### Finding the pressure that gives MgGeO3 (C2/c) the mean nearest-neighbour distance we want

We now use LAMMPS and rigid-ion Morse to find out at what pressure the mean nearest-neighbour distance of MgGeO3 (C2/c) comes to 1.770 Å, allowing a tolerance of 0.001 Å. Only the following settings are available for the runs: 0, 1.5, 3, 4.5 and 6 GPa.

At 3 GPa, the first run comes out at 1.774 Å.

With the value currently too high, we can use the fact that pressure usually brings the atoms closer together. This points us to 6 GPa, which gives 1.768 Å.

If we draw a straight line through the last two results, it meets the target at roughly 5.0 GPa. We therefore run at 4.5 GPa, the closest available setting, and get 1.771 Å.

This is within the tolerance, so the search ends here.